Runs with PBEsol in VASP are used to find the pressure at which ReTeS (R3m) reaches a Fermi velocity of 3.393 ×10⁵ m/s. A deviation of up to 0.020 ×10⁵ m/s is accepted. The crystal structures had been relaxed with PBE+D3(BJ) before these calculations. Calculations are available only at 0, 1.5, 3 and 6 GPa.

Run 1 is at 0 GPa and gives 3.264 ×10⁵ m/s.

A value that is too low came from the first run. That run used a setting at the end of the range. The remaining candidates all lie on one side. 1.5 GPa comes next. The result is 3.391 ×10⁵ m/s.

The tolerance is met. The search took two runs in total.